Searching over the biaxial strain in the (0001) plane for a target volume per atom in AlCuTe2 (P3m1)

This section shows how the biaxial strain in the (0001) plane needed for a volume per atom of 27.487 Å³ in AlCuTe2 (P3m1) can be found by calculation. We accept a deviation of 0.040 Å³ and use PET-MAD-S 1.6+D3(BJ) in UPET. Only the settings -1, -0.5, 0, +0.5 and +1 % are available for the calculations.

The first run, at -0.5 %, gives 26.882 Å³. The value so far is too low. We know that stretching a crystal usually gives it more volume, so the next setting to try is +0.5 %. It gives 27.270 Å³.

Assuming a straight line through the two most recent points, we expect the target at about +1.06 %. The run at +1 %, the nearest available setting, gives 27.470 Å³. With this result the target is met within the tolerance. In total the search required three runs.

Each run mentioned in this section appears in the table below, in chronological order.

\begin{tabular}{lr}
\hline
strain (\%) & volume per atom (Å³) \\
\hline
-0.5 & 26.882 \\
0.5 & 27.270 \\
1 & 27.470 \\
\hline
\end{tabular}